**On the share of P replaced by As required for a given volume per atom of SiP2O7 (P2_1/c)**

The question considered here is which share of P replaced by As gives SiP2O7 (P2_1/c) a volume per atom of 10.57 Å³, to within 0.07 Å³. It is answered with MACE-MPA-0 calculations carried out in MACE 0.3.16. The set of settings at which calculations were possible is limited to 0, 25, 50, 75 and 100 %.

The search begins at 100 %, where the value obtained is 11.25 Å³. A value that is too high at an extreme setting leaves only one direction open. Accordingly, 75 % was examined next, and it gave 10.90 Å³. A linear estimate from the last two runs places the target near 51 %. The closest setting that can be used is 50 %, and there the value is 10.55 Å³. This lies within the tolerance around the target of 10.57 Å³, and the search ends after three runs.